We ask which of 15 crystals of three elements has an effective electron mass of 0.29 mₑ, within 0.06 mₑ, and calculate the effective electron mass one candidate at a time with PBE in CP2K 2026.2. The following table collects the minimum direct gap of the candidates, taken from earlier calculations.

```
candidate  structure  minimum direct gap (eV)
Hf3Ge3N8          R3                      1.2
Hf3Si3N8          Pm                      2.2
Si3Ge2O10       Imm2                      4.3
NbAsO4          Pnna                      2.8
ZrHfO4          Pmmn                      4.3
PbSO4         Pmn2_1                      4.0
SiPbO4          P2_1                      0.9
Hf3SnO8         Cmmm                      2.7
Sc2InN3         Immm                      1.6
TiSiO4         F-43m                      4.1
Sr3ReH7     P6_3/mmc                      1.0
ScAlO3           R32                      4.4
AlGaO3           R3c                      3.7
Zr3HfS8         C222                      0.4
ScAl2N3       P6_3mc                      3.2
```

Earlier results for crystals of three elements show that those with a larger minimum direct gap mostly have a larger effective electron mass. This guides the choice of candidates.

For ScAl2N3, the first candidate, we obtain an effective electron mass of 0.90 mₑ. Too high. The next candidate, Hf3SnO8, has a smaller minimum direct gap (2.7 eV) and yields 0.51 mₑ. A linear estimate from the last two results suggests a minimum direct gap of about 2.4 eV. Among those left, Hf3Si3N8 is closest with 2.2 eV. Its result is 0.62 mₑ. With Hf3Si3N8, the value moves away from the target despite the rule of thumb. The minimum direct gap is thus not the only factor, and we go on. Since the value lies above the target, we choose a smaller minimum direct gap and calculate Sc2InN3 (1.6 eV), which gives 0.42 mₑ. From a linear estimate, the target lies at a minimum direct gap of about 1.2 eV. Among the candidates left, Hf3Ge3N8 is closest with 1.2 eV, giving 0.31 mₑ. The search therefore ends with this crystal after five runs.